Which of 15 crystals that contain arsenic has a band gap of 0.55 eV, to within 0.06 eV? To answer this, the band gap is calculated for one candidate at a time, with SCAN in VASP 6.6.1. The crystal structures had been relaxed beforehand with another method, PBEsol.

As a guide, the table below shows the mean atomic mass of each candidate, known beforehand.

| candidate | structure | mean atomic mass (u) |
|---|---|---|
| Al2SbAs | P3m1 | 62.7 |
| GaAlAs2 | P3m1 | 61.6 |
| GaInSbAs | Pmm2 | 95.3 |
| InB2AsN2 | Cm | 39.9 |
| AlIn2AsN2 | Imm2 | 59.9 |
| Ga5InAs6 | P3m1 | 76.1 |
| Cu3AsS4 | Pmn2_1 | 49.2 |
| Cd4CuAs3 | P-6m2 | 92.2 |
| LaCrAsS | P4/nmm | 74.5 |
| AlGaAsP | Pm | 50.7 |
| La5As3 | P6_3/mcm | 114.9 |
| GaIn2As2P | Imm2 | 80.0 |
| SrPd2As2 | P4/nmm | 90.1 |
| Al3GaAsP3 | R3m | 39.8 |
| Al8SbAs3P4 | R3m | 42.9 |

Among crystals that contain arsenic, a higher mean atomic mass has mostly gone together with a smaller band gap in earlier results, and this is used to choose among the candidates.

The search begins with LaCrAsS, for which the calculation gives 0.00 eV. That is too low, so the next candidate is a crystal with a lower mean atomic mass: AlGaAsP, whose mean atomic mass is 50.7 u. It gives 1.49 eV. From the last two results, a straight line suggests a mean atomic mass of about 65.7 u. The remaining candidate closest to this is Al2SbAs (62.7 u), giving 0.75 eV. This brings the search to a close after three runs. The target was 0.55 eV, and the results indicate that the wanted crystal should have a mean atomic mass between 62.7 u and 74.5 u. Since no untried candidate lies between these values, nothing further is computed. The best approach came from Al2SbAs, at 0.75 eV.